Finding the biaxial strain in the (001) plane that gives ScGa3O6 (Cm) a chosen band gap

Suppose we need the band gap of ScGa3O6 (Cm) to be 4.79 eV, within 0.02 eV. We find the biaxial strain in the (001) plane that achieves this by calculating with mBJ in VASP at one setting after another. Before these calculations, the structures had been relaxed with another method, PBEsol. Runs were not possible at arbitrary settings. We could use 0, +1, +2 and +3 % and no others.

A first run at 0 % returns 4.95 eV. With the starting setting at one extreme and its result too high, the remaining options all lay in one direction. Following that direction, +1 % was run next and gave 4.80 eV. This result meets the target within the tolerance, so we stopped the search at this point.